## Locating the pressure that yields a desired change in volume per atom for ScP (rock salt)

We determine the pressure at which ScP (rock salt) attains a change in volume per atom of -3.546 % to within 0.400 %, using MACE-MPA-0 in MACE 0.3.16. No setting other than 4, 8, 12 and 16 GPa can be sampled.

The search begins at 16 GPa, with a result of -11.574 %. The opening run at the edge of the range produced a value that is too low. With one side excluded, the search continues at 8 GPa, which yields -6.729 %. The last two results, joined by a straight line, meet the target at roughly 2.7 GPa. At 4 GPa, the nearest setting, the calculation yields -3.682 %. No further adjustment is required, as this result meets the tolerance.